This part of the report searches 12 crystals that contain germanium for one with a density of states near the Fermi level of 0.45 states/eV per atom, within 0.02 states/eV per atom, and the density of states near the Fermi level of each candidate is calculated in turn with PBE in GPAW 26.7.0. The following table summarises the volume per atom of each candidate as known from earlier calculations.

| candidate | structure | volume per atom (Å³) |
|---|---|---|
| ZrHfSi2Ge2 | C2 | 17.26 |
| Hf3Co3Si2Ge | P-62m | 14.82 |
| ZrPtGe2 | Pmn2_1 | 18.06 |
| GePb | zinc blende | 33.16 |
| Ge9Sn | Imm2 | 25.09 |
| TaVSi2Ge2 | C2 | 14.88 |
| GePb | wurtzite | 33.09 |
| LaCu2Ge2 | I4/mmm | 18.51 |
| Co2PdPtGe4 | Pm | 15.02 |
| Ti3Ge2SnC2 | P3m1 | 17.63 |
| Ta3SiGe4 | P-43m | 24.76 |
| Ni2Ge3 | P-3m1 | 15.08 |

The choice of candidates was guided by earlier results for crystals that contain germanium, which show that those with a larger volume per atom mostly have a lower density of states near the Fermi level.

Starting with LaCu2Ge2, the density of states near the Fermi level comes out as 0.29 states/eV per atom. The value is below the target, so the search moves to a candidate with a smaller volume per atom. This is Hf3Co3Si2Ge, whose volume per atom is 14.82 Å³, and it gives 0.63 states/eV per atom. The last two results give a straight line that reaches the target at a volume per atom of roughly 16.77 Å³, and ZrHfSi2Ge2, whose volume per atom of 17.26 Å³ is nearest among those left, gives 0.33 states/eV per atom. A straight line through the last two results puts the target at a volume per atom of about 16.28 Å³. Of the remaining candidates, Ni2Ge3 comes closest with 15.08 Å³, and it gives 0.55 states/eV per atom. After four runs, the search ends without a match. Judging from the results so far and the rule that guided the search, the crystal we are looking for should have a volume per atom between 15.08 Å³ and 17.26 Å³, yet none of the candidates still untried falls in that range. The closest result came from Ni2Ge3, with 0.55 states/eV per atom.